**Biaxial strain in the (001) plane and the density of Al2Au (antifluorite)**

This section asks one question. What biaxial strain in the (001) plane gives Al2Au (antifluorite) a density of 7.73 g/cm³, within 0.01 g/cm³? Runs with LDA in GPAW 26.7.0 settle it. The available settings are -1, 0, +1 and +2 %. No others can be used.

A first run at 0 % gives 7.86 g/cm³. The value so far is too high. It is known that stretching a crystal usually lowers its density. The next run therefore used +1 % and gave 7.80 g/cm³. By a linear estimate from the last two runs, the target lies near +2.2 %. The closest setting is +2 %. Its result is 7.74 g/cm³. The result lies within the tolerance. No further runs are needed.